**Finding the pressure that gives Sr2HfTiO6 (P4/mmm) a chosen density**

The pressure is varied until the density of Sr2HfTiO6 (P4/mmm), calculated with PBE in SIESTA 5.4.2, lies within 0.020 g/cm³ of 6.254 g/cm³. Calculations are available only at 0, 3, 6, 9 and 12 GPa.

At 12 GPa, the first run gives 6.662 g/cm³. 9 GPa comes next and gives 6.569 g/cm³. It was chosen because the value so far is too high and pressure raises the density. A straight line through the last two runs reaches the target at about -1.2 GPa. The nearest available setting, 0 GPa, gives 6.256 g/cm³. This is within the tolerance, so the search ends after three runs.